### Which biaxial strain in the (110) plane puts the volume per atom of RbHf2GaO6 (P4/mmm) where we want it

The question is at which biaxial strain in the (110) plane the volume per atom of RbHf2GaO6 (P4/mmm) reaches 15.2 Å³, within 0.1 Å³. I answered it with MACE-MPA-0+D3(BJ) calculations in MACE. You can't pick an arbitrary value here. Runs are possible only at 0, +1.5, +3 and +4.5 %.

The run at 0 % is the starting point, and it yields 14.6 Å³.

The value so far is too low. Since stretching a crystal usually gives it more volume, the next setting to try is +1.5 %, and that gives 14.9 Å³.

From the last two results, a straight line hits the target at roughly +3.0 %. The nearest setting, +3 %, gives 15.2 Å³.

The result is within the tolerance around the target, which ends the search after three runs.